## Finding the shear strain between [1-100] and [0001] that gives ZnS (wurtzite) the band gap I want

Which shear strain between [1-100] and [0001] brings the band gap of ZnS (wurtzite) to 3.321 eV, within 0.007 eV, can be answered with HSE06 calculations in the unnamed code, and that is what was done here. The choice is restricted to 0, +2.25, +4.5 and +6.75 %, since those are the only settings at which runs can be made.

A first calculation at 0 % comes out at 3.350 eV.

The first run used the setting at the very end of the range, and its result was too high, so the search continued with the settings on the only side left, beginning with +2.25 %. It gave 3.322 eV. The result is within the tolerance, which ends the search after two runs.